We search 10 crystals of four elements for a band gap of 3.77 eV, within 0.10 eV. One candidate is calculated at a time, with PBE+rVV10L+U in VASP 6.6.1. The crystal structures were relaxed with PBEsol before these calculations.

The mean atomic mass is already known for each candidate:

```json
[
  {"candidate": "Zn6TeSe3S2", "structure": "P2", "mean atomic mass (u)": 68.4},
  {"candidate": "TaNbCr2O8", "structure": "Imm2", "mean atomic mass (u)": 42.2},
  {"candidate": "Cr2CuAgO4", "structure": "C2/m", "mean atomic mass (u)": 42.4},
  {"candidate": "MgZn3Te2Se2", "structure": "P3m1", "mean atomic mass (u)": 79.2},
  {"candidate": "VPb2BiO6", "structure": "P4/mmm", "mean atomic mass (u)": 77.0},
  {"candidate": "NbPb2BiO6", "structure": "P4/mmm", "mean atomic mass (u)": 81.2},
  {"candidate": "Zn6Te2Se3S", "structure": "P1", "mean atomic mass (u)": 76.4},
  {"candidate": "K4Na2MnCl8", "structure": "I4/mmm", "mean atomic mass (u)": 36.1},
  {"candidate": "TaPb2BiO6", "structure": "P4/mmm", "mean atomic mass (u)": 90.0},
  {"candidate": "Ba2ZrTiO6", "structure": "Fm-3m", "mean atomic mass (u)": 51.0}
]
```

Earlier results for crystals of four elements show that those with a higher mean atomic mass mostly have a smaller band gap. This guides the choice. The first candidate is MgZn3Te2Se2. Its band gap comes out as 0.90 eV. Below the target, so we move to a lower mean atomic mass. TaNbCr2O8 has 42.2 u and gives 1.95 eV. Too low. We pick a candidate with a lower mean atomic mass, K4Na2MnCl8 (36.1 u). The result is 3.75 eV. This is the one that was looked for. The search stops after three runs.